Finding a wanted band gap within sheets that contain germanium

Which of 8 sheets that contain germanium has a band gap of 1.3 eV, within 0.1 eV? To answer this, r2SCAN+rVV10 calculations in the unnamed plane-wave code were run for one candidate at a time.

The table below records the mean nearest-neighbour distance of each candidate, taken from earlier calculations.

```
candidate            form  mean nearest-neighbour distance (Å)
Y2GeI2           3 layers                               2.9924
GeSb2Te3Se   single layer                               2.9070
MnGeTe3          2 layers                               2.5962
GeSnO2       single layer                               2.0318
ZnGeSn2O4        2 layers                               2.0137
GeSnSe2      single layer                               2.5837
Ge2Sn2Te3Se  single layer                               2.7120
Ge2Sb4Te7Se      2 layers                               2.9359
```

Among sheets that contain germanium, a larger mean nearest-neighbour distance had mostly gone with a smaller band gap in earlier results. The search used this as a guide, within sheets that contain germanium only.

The first candidate was Ge2Sn2Te3Se, with a calculated band gap of 1.0 eV. Too low. A smaller mean nearest-neighbour distance was sought, and GeSnSe2, at 2.5837 Å, gave 1.4 eV. Target met by GeSnSe2: 1.4 eV, after two runs.